# Finding the share of Al replaced by Ga that gives Zn2Al3InO8 (Cm) the wanted formation energy

Let's find which share of Al replaced by Ga brings the formation energy of Zn2Al3InO8 (Cm) to -1.8785 eV/atom, within 0.0300 eV/atom. The calculations use MACE-MPA-0+D3(BJ) in MACE 0.3.16. We can only run the calculation at a fixed set of settings, namely 0, 33.3, 66.7 and 100 %.

Our first setting is 33.3 %, and it gives -2.2534 eV/atom.
That's under the target, and a single run doesn't show the direction. So we try 0 %, and that gives -2.4624 eV/atom.
If we draw a straight line through the last two runs, it reaches the target at about 93 %. The nearest setting we can use is 100 %, and that gives -1.8708 eV/atom.
This is close enough to the target of -1.8785 eV/atom, and we can stop.